### Mean nearest-neighbour distance of Ga2InAs3 (P3m1) as a function of biaxial strain in the (10-10) plane

This section searches for the biaxial strain in the (10-10) plane that gives Ga2InAs3 (P3m1) a mean nearest-neighbour distance of 2.499 Å, with a tolerance of 0.001 Å. All runs use GFN1-xTB, as implemented in tblite. Calculations are available only at -0.8, 0, +0.8 and +1.6 %.

The search begins at 0 %, with a result of 2.482 Å. So far the value is too low. The next setting, +1.6 %, is chosen on the side indicated by the fact that stretching a crystal usually moves its atoms apart, and it gives 2.499 Å. This meets the target of 2.499 Å within the tolerance, and no further runs are needed.